Using LAMMPS 22 Jul 2025 with Stillinger-Weber, we looked for the pressure at which Zn3CdTe2Se2 (Pm) attains a lattice parameter a of 5.936 Å, accepting results within 0.002 Å. Runs are available at 0, 0.5, 1 and 1.5 GPa and at no other settings.

At 0 GPa, the starting point, the result is 5.983 Å. The value so far is too high. Since pressure usually shortens the lattice parameters, the next run moved to 1 GPa, which gave 5.951 Å. From a straight line through the last pair of results, the target should be reached near 1.47 GPa. The nearest setting available to us is 1.5 GPa, and it yields 5.936 Å. The result falls within the tolerance, so this setting is the one we keep.